# Finding a target maximum zone-centre phonon frequency without LO shift among crystals of space group I4/mmm

The task is to find, among 8 crystals of space group I4/mmm, a crystal whose maximum zone-centre phonon frequency without LO shift is 443 cm⁻¹ within 10 cm⁻¹. I run PBEsol in VASP 6.6.1 for one candidate after another. For each candidate, the bulk modulus is known from earlier work, and I collect the values in the following table.

```
candidate,bulk modulus (GPa)
Sn4PbTe4Se,48.1
ScCo2Si2,171.3
TiMo2,210.4
Sc3GaN4,210.5
Al2Ru,179.5
CaRh2P2,151.0
Cr2Tl,168.6
Zr2TaC3,268.8
```

In earlier results for crystals of space group I4/mmm, the bulk modulus and the maximum zone-centre phonon frequency without LO shift mostly rise together: a higher bulk modulus usually means a higher maximum zone-centre phonon frequency without LO shift. I let this guide the search.

1. Starting with Sn4PbTe4Se, I find 118 cm⁻¹.
2. I need a higher value, so I go to a crystal with a higher bulk modulus. For Cr2Tl, with 168.6 GPa, I get 333 cm⁻¹.
3. I draw a straight line through the last two points and read off a bulk modulus of about 230.3 GPa. Among those left, Sc3GaN4 (210.5 GPa) is nearest, and I get 557 cm⁻¹.
4. From a linear estimate through the last two results, I expect the target near a bulk modulus of 189.2 GPa. The closest remaining candidate is Al2Ru, at 179.5 GPa. It yields 449 cm⁻¹.

That fits 443 cm⁻¹ within the tolerance, and the search ends after four runs.